Setting the mean nearest-neighbour distance of Au (fcc) by pressure

Which pressure gives Au (fcc) a mean nearest-neighbour distance of 2.866 Å? A deviation of up to 0.002 Å is accepted. The mean nearest-neighbour distance is calculated with PBEsol in GPAW. The choice of setting is limited to 0, 2.5, 5 and 7.5 GPa.

The first run, at 2.5 GPa, gives 2.889 Å. The value so far is too high. Since pressure usually brings the atoms closer together, the next setting is 5 GPa. It gives 2.877 Å. Assuming a straight line through the last two runs, the target falls at about 7.3 GPa. The nearest setting, 7.5 GPa, gives 2.865 Å. This meets the target, 2.866 Å, within the tolerance. The search took three runs.